Finding the biaxial strain in the (100) plane that gives MnFe2Ni3 (C2/m) the wanted mean nearest-neighbour distance

Using PET-OMat-S in UPET, we looked for the biaxial strain in the (100) plane at which the mean nearest-neighbour distance of MnFe2Ni3 (C2/m) comes to 2.478 Å, allowing a deviation of 0.001 Å. The available runs are restricted to -1.5, -1, -0.5 and 0 %, and intermediate settings were not computed.

At 0 %, the starting point, the result is 2.493 Å. It is known that stretching a crystal usually moves its atoms apart. As the value so far is too high, the search turned to -1 %, where the result was 2.484 Å.

A linear estimate from the last two runs points to about -1.67 %. We used -1.5 %, as near to this as possible, and found 2.478 Å. The target, 2.478 Å, is thus reached within the tolerance after three runs, and the search ends.